The question addressed here is what share of Ga replaced by In gives AlGaAsP (R3m) a lattice parameter c of 6.85 Å, to within 0.01 Å. Each step is a calculation with revPBE+D3(BJ), carried out in VASP. The available settings are limited to 0, 33.3, 66.7 and 100 %.

Starting at 0 %, the value obtained is 6.77 Å. An undershoot at the very first run, which used the outermost setting, leaves a single direction open. Moving one step in that direction, to 66.7 %, gives 6.93 Å.

Drawing a straight line through the last two results puts the target near 33 %. At 33.3 %, the nearest setting available, the value is 6.85 Å. As this is close enough to the target of 6.85 Å, no further runs were needed.